Strain along [010] under uniaxial stress required for a target volume per atom in Al4AsP3 (Amm2)

At which strain along [010] under uniaxial stress does the volume per atom of Al4AsP3 (Amm2) reach 20.932 Å³, within 0.020 Å³? This is answered with PBEsol calculations in VASP. Runs are available only at -1.2, 0, +1.2 and +2.4 %.

The first run, at 0 %, gives 21.053 Å³. The last result was too high. Given that stretching a crystal usually gives it more volume, -1.2 % is chosen next. It yields 20.930 Å³. This is within tolerance. The search ends.